To find a formation energy of 0.17 eV/atom, within 0.03 eV/atom, among 10 crystals that contain phosphorus, I ran PBE calculations in the unnamed code for one candidate after another. Each candidate's mean atomic mass, which was available beforehand, is given below.

```
candidate    structure  mean atomic mass (u)
LiMgP            P-62m                    21
GaIn3P4             Cm                    67
Al2B2AsP3         Amm2                    30
Sn6As3P           R-3m                    97
AlIn3B2P6           Cm                    48
Al5AsP4            R3m                    33
Al7As6P            R3m                    48
NiPb3P4          I-42m                   101
In2AsP              C2                    84
Ga2InB3P3N3       P31m                    35
```

Among crystals that contain phosphorus, a higher mean atomic mass has generally gone together with a higher formation energy in earlier results. The selection here is guided accordingly.

For the first candidate, AlIn3B2P6, the formation energy comes out as -0.04 eV/atom.

Too low, so GaIn3P4 was next, as its mean atomic mass of 67 u is higher. The result was -0.26 eV/atom.

This result for GaIn3P4 runs against the expected trend, so the mean atomic mass cannot be relied on entirely. Since the result is below the target, I chose a crystal with a higher mean atomic mass, namely Sn6As3P (97 u), which gave 0.17 eV/atom.

This is the crystal in question, and the search ends after three runs.